I used r2SCAN in GPAW to find which of 10 crystals that contain zinc reaches a band gap of 2.07 eV. The tolerance was 0.10 eV, and each run covered one candidate. From earlier calculations we have the formation energy for each candidate:

```
candidate        structure  formation energy (eV/atom)
CaZn3O4               Pmm2                      -1.932
Cu2ZnSnS4             Ama2                      -0.504
ZnHgAs        half-Heusler                       0.227
ZnGeAs2               Ama2                      -0.200
Zn4TeSe2S               P1                      -0.784
ZnCdSe2               P3m1                      -0.774
Zn2Si2SbAsP2            P1                      -0.249
CaZn2O3               P3m1                      -1.978
ZnS               wurtzite                      -1.007
ZnF2                rutile                      -2.572
```

For crystals that contain zinc, earlier results link the two properties in opposite directions. Those with a higher formation energy mostly have a smaller band gap. I picked candidates on that basis. ZnS came first. Its band gap is 2.81 eV. Too high, so I picked Cu2ZnSnS4, whose formation energy is higher at -0.504 eV/atom. Its result is 0.00 eV. The linear estimate from the last two results points to a formation energy near -0.875 eV/atom. The closest remaining candidate is Zn4TeSe2S, with -0.784 eV/atom. Its result is 1.36 eV. I stopped the search after three runs without a match. We were aiming for 2.07 eV. The results and the search rule put the wanted formation energy between -1.007 eV/atom and -0.784 eV/atom. No candidate left untried has a formation energy in that window. The closest was Zn4TeSe2S, with 1.36 eV.